Using CP2K 2026.2 with PBE, we looked for the biaxial strain in the (0001) plane at which Cu2Ir (CdI2 type) attains a volume per atom of 12.66 Å³, accepting results within 0.04 Å³. Runs are available at -4.5, -3, -1.5 and 0 % and at no other settings.

A first run at -4.5 % returns 12.39 Å³. The value so far is too low. Since stretching a crystal usually gives it more volume, the next run moved to -3 %, which gave 12.64 Å³. This is within the tolerance of the target value, so the search ends here after two runs.